### Matching a target formation energy within a set of crystals of four elements

The task is to identify, among 10 crystals of four elements, a crystal whose formation energy equals -2.531 eV/atom within 0.100 eV/atom. Calculations are performed with LDA in VASP 6.6.1 for one candidate at a time. The candidates are listed below together with their mean atomic mass, which is known beforehand.

\begin{tabular}{lrr}
\hline
candidate & structure & mean atomic mass (u) \\
\hline
AlInSbN & R3m & 69 \\
HfTiNi2O6 & R3 & 44 \\
NbCoRuMo & Pmmm & 87 \\
Ni3IrSi3Ge & Pm & 66 \\
ZrHfSiGe & Pmm2 & 93 \\
Li8SiGeO8 & Amm2 & 16 \\
Sc4Al2CuAg & P4/mmm & 51 \\
AlInCu2O4 & P-3m1 & 42 \\
NaAg2BiS4 & I-42m & 72 \\
MoSnTeS3 & P3m1 & 73 \\
\hline
\end{tabular}

The choice of candidate follows a trend seen in earlier results for crystals of four elements: where the mean atomic mass is higher, the formation energy is mostly higher as well.

The calculation for Ni3IrSi3Ge, the first candidate, yields -0.574 eV/atom. Because the last result is too high, we move to Li8SiGeO8, whose mean atomic mass of 16 u is lower. The calculation yields -2.477 eV/atom. The crystal therefore matches the target within the tolerance and is the one the search was looking for.